Goal: a mean nearest-neighbour distance of 2.069 Å for NaLaTi2O6 (I-42m), within 0.001 Å, by varying the pressure. All runs use MACE-MPA-0 in MACE. Each run must use one of the following settings: 0, 2, 4 and 8 GPa.

The search starts at 4 GPa with a result of 2.064 Å. The current value is too low. Since pressure usually brings the atoms closer together, the next run uses 0 GPa, which gives 2.079 Å. Drawing a straight line through the last two runs puts the target at about 2.7 GPa. The run at 2 GPa, nearest to it, gives 2.071 Å. Between 2 GPa and 4 GPa, two neighbouring settings, the result passes 2.069 Å without either run falling within the tolerance. The best available setting is 2 GPa, with 2.071 Å, and a linear estimate puts the target at about 2.6 GPa.

For reference, the runs described above are listed below in the order they were carried out.

```
pressure (GPa)	mean nearest-neighbour distance (Å)
4	2.064
0	2.079
2	2.071
```